This memo describes a search among 16 crystals of four elements for one with a shear modulus of 159 GPa, within 6 GPa. Candidates are calculated one by one with PET-OMat-S in UPET.

The following table summarises the volume per atom of the candidates, taken from earlier calculations.

```
candidate    structure  volume per atom (Å³)
AlInSbAs          P3m1                 29.73
Mn6AlNiC2       P4/mmm                 10.98
GaB3SbN3           R3m                 15.45
Ta2Mo3CN4         P3m1                 10.56
NaLaVO4           I4mm                 13.09
Y2Al3GaN6           P1                 12.84
LiIn2AgS4          I-4                 24.27
ZrHf3Al4N8       P-3m1                 10.48
MnFe2Ni12Pd       R-3m                 11.34
Na2In3AgS6        C2/m                 21.15
TiTaCo2Si2      P2_1/m                 13.17
LaCrSO2         P4/mmm                 15.14
Si6Ge3Sn2C          Cm                 21.43
Mn2CoCuSb2         R3m                 17.64
ZrCrSiC            R3m                 13.56
CoPt2IrSi4          Pm                 14.26
```

Earlier results for crystals of four elements show that those with a larger volume per atom mostly have a lower shear modulus. This guides the choice of the next candidate. A first calculation, for LaCrSO2, gives 68 GPa. The result lies below the target, so ZrHf3Al4N8 is taken next because of its smaller volume per atom of 10.48 Å³. It gives 160 GPa. The crystal sought has thus been found after two runs.